I search for the biaxial strain in the (001) plane that brings the minimum direct gap of CeO2 (fluorite) to 2.165 eV ± 0.010 eV, calculating with LAK in VASP 6.6.1. Available settings: -2, -1, 0, +1 and +2 %. Calculations at other settings are not possible.

I start at 0 % and obtain 2.240 eV. That is too high, and one run does not show which way to go, so I try +2 %. It gives 2.080 eV. Drawing a straight line through the last two results puts the target near +0.9 %. At +1 %, the nearest setting, I obtain 2.166 eV. This result lies within the tolerance of the target, and I stop after three runs.